Using PBE+D3 in CP2K, we calculate the volume per atom of 9 crystals that contain lithium one by one until we find a value within 0.5 Å³ of 19.5 Å³.

The table below gives the known mean atomic mass of each candidate.

\begin{tabular}{lr}
\hline
candidate & mean atomic mass (u) \\
\hline
LiAlO2 (R-3m) & 16.48 \\
Li4ZnCd3As4 (P-43m) & 60.84 \\
LiSbSe2 (R-3m) & 71.66 \\
LiAg (CsCl type) & 57.41 \\
Li2H2SeO5 (P2\_1) & 17.49 \\
LiGaS2 (P-3m1) & 35.20 \\
LiAgSnAs2 (P-4m2) & 76.67 \\
LiAlAg2 (Heusler) & 62.42 \\
Li3Zn (Fm-3m) & 21.55 \\
\hline
\end{tabular}

Earlier results for crystals that contain lithium show that those with a higher mean atomic mass mostly have a larger volume per atom. We use this to guide the choice of the next candidate.

The calculation for LiAgSnAs2, our first candidate, returns 23.0 Å³. Too high. We move to a crystal with a lower mean atomic mass, namely Li4ZnCd3As4 (60.84 u), which gives 19.6 Å³. This crystal meets the target of 19.5 Å³ within the tolerance, so it is the one we were looking for, found after two runs.